**In2CdSe4 (I-42m): adjusting pressure to reach a set density**

This search aimed to find the pressure that brings the density of In2CdSe4 (I-42m) to 5.211 g/cm³, within 0.040 g/cm³. All runs used RPBE in GPAW. The possible settings were 0, 1.5, 3 and 4.5 GPa, and runs were restricted to these.

At 0 GPa, the first calculation gave 4.909 g/cm³. Because pressure raises the density and the last result was too low, the next setting followed directly: 3 GPa. Its run gave 5.458 g/cm³.

Following a straight line through the last two points, the target should be reached near 1.7 GPa. We used 1.5 GPa, the nearest available setting, and obtained 5.208 g/cm³. The value was within the tolerance, so we stopped after three runs.

The table below lists every run in the order it was carried out.

```
pressure (GPa)  density (g/cm³)
0                         4.909
3                         5.458
1.5                       5.208
```